## Tuning the mean nearest-neighbour distance of ZrO2 (Pca2_1) by strain along [100] under uniaxial stress

At which strain along [100] under uniaxial stress does the mean nearest-neighbour distance of ZrO2 (Pca2_1) reach 2.095 Å, within 0.001 Å? This was determined by MACE-MPA-0 calculations in MACE. Results can be obtained at -2.4, -1.2, 0, +1.2 and +2.4 %, but not at intermediate or further settings.

The value obtained at -1.2 %, the starting point, is 2.107 Å. This is above the target. Since a single run does not show which direction to take, a second run is made at 0 %, giving 2.104 Å.

According to a straight line through the last two values, the target should be met at roughly +3.6 %. The run at +2.4 %, the nearest setting available, gives 2.095 Å. As this lies within the tolerance around the target value, 2.095 Å, the search stops here after three runs.

For reference, the runs are summarised below in the order of their execution.

| strain (%) | mean nearest-neighbour distance (Å) |
|---|---|
| -1.2 | 2.107 |
| 0 | 2.104 |
| 2.4 | 2.095 |